Here the biaxial strain in the (001) plane is varied until the calculated volume per atom of CoAs (Pnma) lies within 0.030 Å³ of 13.222 Å³. All runs use SevenNet-l3i5 in SevenNet. Calculations are limited to a fixed set of settings, namely -3, -1.5, 0, +1.5 and +3 %.

A first calculation at 0 % yields 13.439 Å³. It is known that stretching a crystal usually gives it more volume. With the value so far too high, the workflow continues on the side this indicates and calculates -1.5 %, which yields 13.303 Å³. A linear estimate based on the last two runs gives about -2.4 %, and the run at the nearest available setting, -3 %, results in 13.172 Å³. Because the results for the neighbouring settings -3 % and -1.5 % bracket the target of 13.222 Å³ without either lying within the tolerance, no setting is selected. The nearer one is -3 %, which gives 13.172 Å³. A straight line through both results meets the target at approximately -2.4 %.